This search targets a transverse strain of 0.176 %, within 0.030 %, for CoGe2 (Cmce). The variable is the strain along [010] under uniaxial stress, and PET-MAD-S 1.6 calculations in UPET supply each value. Runs are available at -1, -0.5, +0.5 and +1 % and at no other settings.

We begin at -1 % and obtain 0.303 %.

The value so far is too high. Since a crystal that is stretched in one direction usually shrinks across it, the search moves to +0.5 %, which gives -0.107 %.

The two most recent runs define a straight line that meets the target at about -0.54 %. The run at -0.5 %, the nearest available setting, gives 0.163 %.

The value now falls within the tolerance, which ends the search after three runs.

The following table collects each run in turn, from first to last.

```
strain (%)  transverse strain (%)
-1                          0.303
0.5                        -0.107
-0.5                        0.163
```